**Which biaxial strain in the (001) plane gives Zr2WMoN4 (Cm) the wanted mean nearest-neighbour distance**

To find the biaxial strain in the (001) plane at which the mean nearest-neighbour distance of Zr2WMoN4 (Cm) is 2.2119 Å, within 0.0008 Å, I ran a series of calculations with r2SCAN in VASP. The settings open to us are -1, -0.5, 0, +0.5 and +1 %, and no other values can be run.

At 0 %, the first calculation came out at 2.2050 Å.

Since the value was too low and stretching a crystal usually moves its atoms apart, the sensible next step was +1 %. It gave 2.2120 Å. Since this lies within the tolerance, the search was complete after two runs.